# Determination of the thickness of a film with (11-20) faces required for a target mean nearest-neighbour distance in MgZnSeS (P3m1)

Calculations at the PET-OMat-S level with UPET 0.3.1 were used to find the thickness of a film with (11-20) faces for which the mean nearest-neighbour distance of MgZnSeS (P3m1) equals 2.3719 Å to within 0.0020 Å. Runs can be performed only at the settings 4.1, 6.1, 8.1 and 10.1 Å, and no intermediate values are accessible.

At 10.1 Å, a value of 2.3823 Å was obtained.

The first run sat at the edge of the available settings and exceeded the target. The search therefore moved inward to 8.1 Å, where the result was 2.3729 Å. Agreement within the tolerance was thereby reached after two runs, and the search was ended.